Which of 9 crystals of space group P1 has a Debye temperature of 231 K, to within 10 K, is determined by calculating one candidate after another with MACE-MPA-0 in MACE 0.3.16. For all candidates, the mean atomic mass is available beforehand. The values are listed below.

| candidate | mean atomic mass (u) |
|---|---|
| Mg4Se3S5 | 41.20 |
| Zn3Al6In | 47.29 |
| LuScSiGeO7 | 39.33 |
| Zn4SiGe3N8 | 38.72 |
| Si2GeSnO8 | 31.29 |
| Na7AgB4O10 | 21.46 |
| Li2HgSiTeSe3 | 75.88 |
| SiGe3C2S2O2 | 36.61 |
| GaIn5As4N2 | 80.96 |

Earlier results for crystals of space group P1 show that those with a higher mean atomic mass mostly have a lower Debye temperature. This was used to guide the choice of candidates.

For SiGe3C2S2O2, the first candidate, the Debye temperature is calculated to be 379 K. This result is too high, so a crystal with a higher mean atomic mass is taken next: Zn3Al6In, with a mean atomic mass of 47.29 u. It gives 209 K. A straight line through the last two results places the target at a mean atomic mass of about 45.91 u. Of the remaining candidates, Mg4Se3S5 (41.20 u) comes closest and gives 276 K. The search for a crystal with 231 K was ended after three runs. The results indicate that such a crystal should have a mean atomic mass between 41.20 u and 47.29 u, yet the untried candidates all lie outside this range. The closest result is that of Zn3Al6In, 209 K.